We're looking through 14 crystals of space group Amm2 that contain sulfur for a formation energy of -0.58 eV/atom, with a tolerance of 0.04 eV/atom. The formation energy of each candidate is calculated with PET-OMAD-S in UPET 0.3.1 as we go.

For every candidate, we already know the mean atomic mass, listed here:

| candidate | mean atomic mass (u) |
|---|---|
| K5PS4Cl2 | 35.47 |
| RbNbS3 | 54.91 |
| Cd4SeS3 | 78.10 |
| Cs5KS6 | 74.67 |
| Zn4SeS3 | 54.58 |
| NaNbS3 | 42.42 |
| Zn4Te2SeS | 78.47 |
| Ag5PS4Cl2 | 64.12 |
| Ge3Sn3Te2Se3S | 91.52 |
| Li2Nb3TeS6 | 51.05 |
| Pb5TeSe2S2 | 138.57 |
| CsRbCu2S4 | 59.21 |
| GeSnSeS | 75.59 |
| Mg4TeSe2S | 51.85 |

So for crystals of space group Amm2 that contain sulfur, earlier results say the mean atomic mass and the formation energy mostly rise together. A higher mean atomic mass tends to mean a higher formation energy, and we pick on that basis.

The first candidate is GeSnSeS, and it gives -0.31 eV/atom.

The result exceeds the target, and the search turns to a lower mean atomic mass. The choice is RbNbS3, at 54.91 u, which yields -1.03 eV/atom.

Drawing a straight line through these two points, the target falls near a mean atomic mass of 67.84 u. Closest among the remaining crystals is Ag5PS4Cl2 (64.12 u), which gives -0.29 eV/atom.

From a straight line through the last two results, we'd want a mean atomic mass around 60.51 u. That points to CsRbCu2S4 (59.21 u), with a result of -0.57 eV/atom.

So the search is over, since this crystal is the one being looked for.